Using FLEUR MaX-R8.1 with PBE, runs at several values of the pressure are made until the net spin moment per atom of Ni3Pd (Fm-3m) is within 0.004 μB of 0.471 μB. Before these calculations, all structures had been relaxed with PBEsol. Runs are available only at the following settings: 0, 3, 6 and 12 GPa.

The first run, at 0 GPa, gives 0.491 μB. A first run at the edge of the range gave too high a value. There is nothing further out to try, so the search moves inward to 6 GPa, which yields 0.454 μB. A straight line through the last two runs reaches the target at about 3.2 GPa. The nearest available setting is 3 GPa, which gives 0.473 μB. This is close enough to 0.471 μB, so no further runs are needed.